### Finding the share of Sc replaced by In that gives CuScO2 (R-3m) the density we want

We run VASP with PBEsol on CuScO2 (R-3m) and change the share of Sc replaced by In until the density lands on 5.210 g/cm³, within 0.090 g/cm³. Here the calculations cover 0, 33.3, 66.7 and 100 % and no other settings.

Running first at 100 %, we get 6.381 g/cm³. Starting at an end of the range, we get a value that is too high. That leaves one direction to search in. 33.3 % comes next and gives 5.230 g/cm³. This one lands close enough to 5.210 g/cm³, inside the tolerance, and the search ends.